## Strain along [001] under uniaxial stress as a control parameter for the volume per atom of InP (zinc blende)

The aim was to identify the strain along [001] under uniaxial stress at which InP (zinc blende) has a volume per atom of 25.33 Å³, within 0.03 Å³. To this end, SCAN calculations were carried out with VASP. The search is limited to the values -3, -1.5, 0, +1.5 and +3 %, at which calculations can be performed.

A first run at -3 % gave 25.24 Å³. The value obtained so far was too low. Since stretching a crystal usually gives it more volume, the search moved to -1.5 %, which gave 25.35 Å³.

With this value, the target is reproduced within the tolerance, and the search was terminated. Interpolation between the runs places a value of exactly 25.33 Å³ at about -1.77 %.